Here 10 point defects in crystals that contain selenium are checked one at a time for a change in volume per atom of 0.72 %, to within 0.09 %, using PBE+D3(BJ) in VASP. From earlier calculations, we already know the distance to the site's neighbours of every candidate. The table lists them.

```
candidate	crystal structure	defect	mean distance to neighbours (Å)
Mo2TeSe3	P3m1	12.5% Ta	2.57
Ta2Se	P4/nmm	Hf-doped, cell of 24 atoms	2.82
TaMoSe4	P-6m2	V-doped, −0.75% biaxial strain in the (0001) plane, cell of 24 atoms	2.49
GaInSe2	P-6m2	25% Ge	2.53
ZrHfSe3S3	Pm	P-doped, cell of 32 atoms	2.74
VMoSe3S	P3m1	8.33% P, −1% biaxial strain in the (0001) plane	2.40
NbWTeSe3	P3m1	Sb-doped, cell of 24 atoms	2.75
ZrHfSe2S2	P3m1	N-doped, cell of 24 atoms	2.07
NbTeSe	P-3m1	Sb-doped, cell of 24 atoms	2.78
GaIn3Se2S2	P3m1	Br-doped, cell of 32 atoms	2.72
```

For point defects in crystals that contain selenium, the distance to the site's neighbours and the change in volume per atom have mostly risen together in earlier results. So we pick candidates with that in mind.

For Sb-doped NbWTeSe3, the first candidate, the calculation gives 0.11 %. The value falls short, so we pick Hf-doped Ta2Se, with a larger distance to the site's neighbours of 2.82 Å. Its result is 0.67 %. This is the crystal we were looking for, so the search stops here.